Question: which of 9 crystals of the CsCl type that contain palladium reaches a density of states near the Fermi level of 0.359 states/eV per atom, within 0.030 states/eV per atom? Candidates are taken one by one and calculated with PBE in CP2K.

Earlier calculations give the following values of mean nearest-neighbour distance for the candidates.

```
candidate	mean nearest-neighbour distance (Å)
MnPd	2.71
ScPd	2.87
InPd	2.87
ZrPd	2.90
TiPd	2.75
HfPd	2.88
MgPd	2.78
AlPd	2.67
LiPd	2.60
```

Among crystals of the CsCl type that contain palladium, a larger mean nearest-neighbour distance has mostly gone with a higher density of states near the Fermi level in earlier results. The search uses this to pick candidates. Candidate 1 is MgPd. The calculation gives 0.442 states/eV per atom. Too high, so a smaller mean nearest-neighbour distance is wanted next. TiPd, with 2.75 Å, gives 1.585 states/eV per atom. Against expectation, the result for TiPd is further off. So more than the mean nearest-neighbour distance matters, and we keep searching. Since the value lies above the target, we take LiPd, whose mean nearest-neighbour distance is smaller at 2.60 Å. Its result is 0.354 states/eV per atom. This crystal is the one that was looked for, so the search stops here.